For Al2Pt (Fm-3m), the volume per atom is to be brought to 18.6 Å³, within 0.1 Å³, by choice of isotropic strain. Each run is a calculation with PBE in the unnamed plane-wave code. The set of settings for which results can be obtained is limited to -3, -2.5, -1.5, -1, 0, +0.5, +1, +1.5, +2 and +3 %.

The search begins at +0.5 %, where the value is 17.8 Å³. The value so far is too low. Since a stretched lattice has more volume per atom, the next run uses +1 %. It gives 18.1 Å³. The linear estimate from the last two runs is about +1.83 %. The next run is at the nearest setting, +2 %, and gives 18.6 Å³. The deviation from the target 18.6 Å³ is within the tolerance. The search ends here.